### Searching among crystals of space group R-3m for a chosen volume per atom

Which of 10 crystals of space group R-3m has a volume per atom of 7.41 Å³, within 0.50 Å³? To answer this, the volume per atom of one candidate after another is calculated with r2SCAN in VASP 6.6.1.

For all candidates, the mean atomic mass is known in advance, as shown below.

```
candidate    mean atomic mass (u)
HfTiN2                         64
MgHgS2                         72
B4C                            11
Zn4SnS5                        54
ZnCdTe2                       108
Al2PtIr                       110
ZrPbN2                         82
BaPbF4                         70
Cs2ZrZn3F12                    43
BP                             21
```

Previous work on crystals of space group R-3m indicates that a higher mean atomic mass usually accompanies a larger volume per atom. This relation helps decide which candidate to try next.

The first calculation, for ZrPbN2, yields a volume per atom of 14.84 Å³. To bring the value down toward the target, we move to a lower mean atomic mass with Cs2ZrZn3F12, whose mean atomic mass is 43 u. Its result is 16.97 Å³. The result for Cs2ZrZn3F12 moved away from the target, contrary to the rule of thumb, so the mean atomic mass is evidently not all that counts. The search continues. Since the last result is too high, B4C is chosen next for its lower mean atomic mass of 11 u. The calculation gives 7.38 Å³. With a result of 7.38 Å³, B4C meets the target of 7.41 Å³. The search took three runs.